## Search over pressure for a chosen density of Ag3Bi2SbS6 (P-3m1)

This search sought the pressure giving Ag3Bi2SbS6 (P-3m1) a density of 6.82 g/cm³, within 0.03 g/cm³. All runs used PBE with VASP 6.6.1. Runs were possible only at 0, 1.5, 3 and 6 GPa.

The first run, at 0 GPa, gave 6.59 g/cm³. The last value came out too low. As pressure raises the density, the appropriate side was clear, and 1.5 GPa produced 6.74 g/cm³. A straight line through the last two runs reached the target at about 2.3 GPa. The nearest available setting, 3 GPa, gave 6.88 g/cm³. The search ended without a match. Neighbouring settings 1.5 GPa and 3 GPa bracketed 6.82 g/cm³, yet both missed the tolerance. 3 GPa came nearest with 6.88 g/cm³, and a straight line between the two results crossed the target near 2.4 GPa.